### Finding the strain along [001] under uniaxial stress that gives BaSrTi2O6 (P4/mmm) a chosen mean nearest-neighbour distance

The question here is which strain along [001] under uniaxial stress brings the mean nearest-neighbour distance of BaSrTi2O6 (P4/mmm) to 2.129 Å, with a tolerance of 0.001 Å. The runs were done with AM05 in SIESTA 5.4.2. The set of possible settings is limited to -0.8, 0, +0.8 and +1.6 %.

We start at 0 % and obtain 2.124 Å. So far the result is too low, and stretching a crystal usually moves its atoms apart. That points to +0.8 % as the next setting. It gives 2.128 Å. This result is close enough to 2.129 Å, so we stop here.